This section searches 12 crystals of space group Fd-3m for one with a mean nearest-neighbour distance of 1.84 Å within 0.04 Å. Each candidate's mean nearest-neighbour distance is calculated in turn with SevenNet-l3i5, using SevenNet.

The search is guided by the mean atomic mass, which is already known for all candidates:

| candidate | mean atomic mass (u) |
|---|---|
| Co | 58.93 |
| SiO2 | 20.03 |
| TiO2 | 26.62 |
| Mn2Sb2O7 | 42.31 |
| AuPb4 | 205.15 |
| Y2Mn2O7 | 36.33 |
| LiGa | 38.33 |
| Cd2Ru2O7 | 49.00 |
| Ru2Bi2O7 | 66.55 |
| Ta2Cd2O7 | 63.52 |
| Os2Bi2O7 | 82.76 |
| Sc2Si2O7 | 23.46 |

Previous results show a tendency, within crystals of space group Fd-3m, for a higher mean atomic mass to go with a larger mean nearest-neighbour distance. This informs the order in which candidates are examined.

Starting with Cd2Ru2O7 gives a mean nearest-neighbour distance of 2.02 Å.

With the value above the target, a candidate with a lower mean atomic mass is needed, and Sc2Si2O7 (23.46 u) gives 1.86 Å.

With this the search is complete after two runs: this is the crystal required.